# Which share of Zr replaced by Nb gives ZrN (rock salt) the wanted density

Target: a density of 7.60 g/cm³, within 0.05 g/cm³, for ZrN (rock salt). Setting varied: share of Zr replaced by Nb. Method: SevenNet-0 in SevenNet 0.13.0. Calculations are available only at 0, 25, 50, 75 and 100 %.

At 75 %, the first run yields 7.74 g/cm³. Above the target, and with one run the way to go is unclear. The run at 100 % gives 8.05 g/cm³. That moved away from the target, so the search turns to 25 % on the other side, which gives 7.27 g/cm³. A straight line through the last two runs reaches the target at about 57 %. The nearest available setting, 50 %, gives 7.48 g/cm³. The settings 50 % and 75 % are neighbours, and the target of 7.60 g/cm³ falls between their results. Neither is within tolerance. The best available is 50 %, with 7.48 g/cm³. Interpolation between the two suggests about 62 %.